Calculations with LDA in CP2K determine at which share of Si replaced by Ge the volume per atom of Si2SnC3 (P3m1) reaches 12.718 Å³ within 0.050 Å³. Calculations are available only at 0, 16.7, 50, 83.3 and 100 %.

At 16.7 %, the first run yields 11.898 Å³.

This is too low, and one run does not show which way to go, so a second run is made at 83.3 %. It gives 12.536 Å³.

The step was in the right direction but too short. Going further, to 100 %, gives 12.697 Å³.

The target of 12.718 Å³ is thus met within tolerance, after three runs.

For reference, the complete sequence of runs is tabulated below.

| share replaced (%) | volume per atom (Å³) |
|---|---|
| 16.7 | 11.898 |
| 83.3 | 12.536 |
| 100 | 12.697 |